Calculations with PBEsol in VASP were used to find at which strain along [0001] under uniaxial stress the volume per atom of Si3Ge3N8 (P-6) came to 11.475 Å³, within 0.010 Å³. Runs were possible only at 0, +1, +2 and +3 %.

The first run, at 0 %, gave 11.365 Å³.

The last value was too low. The next setting, +2 %, was taken from the side indicated by the fact that stretching a crystal usually gives it more volume, and the run gave 11.501 Å³.

The target lay between the results at 0 % and +2 %, so the next run was at +1 %, between them. It gave 11.434 Å³.

The search closed with no setting inside the tolerance. The results for +1 % and +2 %, two neighbouring settings, lay on either side of 11.475 Å³. Of these, +2 % was closer, giving 11.501 Å³. A linear estimate put the target at roughly +1.6 %.